Screening films with (010) faces by electron affinity

To identify, among 10 films with (010) faces, a crystal with an electron affinity of 3.8 eV to within 0.1 eV, PBEsol calculations in GPAW with local orbitals are carried out for one candidate after another. All structures had been relaxed beforehand at the r2SCAN level. The table below lists the band gap of each candidate, taken from calculations carried out previously.

```
candidate        crystal structure    film  band gap (eV)
PbTe(010)                NiAs type  11.6 Å           0.38
In4AsP3(010)                    Cm   8.4 Å           1.42
ZnCd2Te2Se(010)               Imm2   8.8 Å           1.18
Zn5Te4Se(010)                   Cm   6.4 Å           1.71
Ge6TeSe5(010)                   Cm  11.9 Å           0.87
Ge2BiSbTe5(010)                 Cm   9.1 Å           0.16
Cd3SeS2(010)                  Imm2  12.6 Å           1.23
CaH2(010)                     Pnma   3.6 Å           3.43
HfTiS4(010)                   Cmmm   8.4 Å           0.27
ScOF(010)                   P2_1/c   7.7 Å           2.83
```

Earlier results for films with (010) faces show that those with a larger band gap mostly have a smaller electron affinity, and this guides the choice of candidate.

1. The first candidate is Ge6TeSe5(010), whose electron affinity comes out at 4.0 eV.
2. This is too high, so a crystal with a larger band gap is taken next: ZnCd2Te2Se(010), whose band gap is 1.18 eV. It gives 4.1 eV.
3. The result for ZnCd2Te2Se(010) has moved away from the target, contrary to the rule of thumb, so the band gap is evidently not all that matters. The search continues nonetheless. Being too high, the result points towards a larger band gap. The choice falls on In4AsP3(010) (1.42 eV), which gives 3.8 eV.

The result agrees with the target of 3.8 eV to within the tolerance, so this crystal is the one required.